At what biaxial strain in the (001) plane does the volume per atom of YAs (rock salt) reach 23.7 Å³ within 0.1 Å³? Runs with PBEsol in the unnamed code settle this. Calculations are available only at -4.5, -3, -1.5 and 0 %, so the answer must be chosen from these settings.

In the first run, at −1.5 %, the value obtained is 23.1 Å³. Because stretching a crystal usually gives it more volume, a value that is too low calls for a move to 0 %. That setting gives 23.7 Å³. The target of 23.7 Å³ is thereby reached within the tolerance, after two runs in total.